### Finding the biaxial strain in the (0001) plane that gives Hf2Se3S (P3m1) a chosen maximum zone-centre phonon frequency without LO shift

The question is which biaxial strain in the (0001) plane brings the maximum zone-centre phonon frequency without LO shift of Hf2Se3S (P3m1) to 320 cm⁻¹ within 1 cm⁻¹. It is answered by runs with r2SCAN+rVV10 in VASP. The available settings are limited to -2, -1, 0, +1 and +2 %.

The first run is at 0 % and gives 307 cm⁻¹. The result is too low, and one run cannot show the direction. So the next run is at +2 %, which gives 294 cm⁻¹. Joined by a straight line, the last two runs reach the target at about -2.0 %. So the next run is at -2 %, the nearest setting available. It gives 320 cm⁻¹. This matches the target of 320 cm⁻¹ within the tolerance. The search stops here.